Aim: find the pressure at which NbReS4 (P-6m2) has a volume per atom of 17.961 Å³ (tolerance 0.030 Å³). Method: rev-vdW-DF2, run in VASP 6.6.1. Possible settings for the runs: 0, 0.5, 1, 1.5 and 2 GPa only.

At 1.5 GPa the result is 17.797 Å³. As the value is too low and pressure lowers the volume per atom, the search moves to 1 GPa. This gives 17.957 Å³. This is close enough to 17.961 Å³, so the search ends here, after two runs.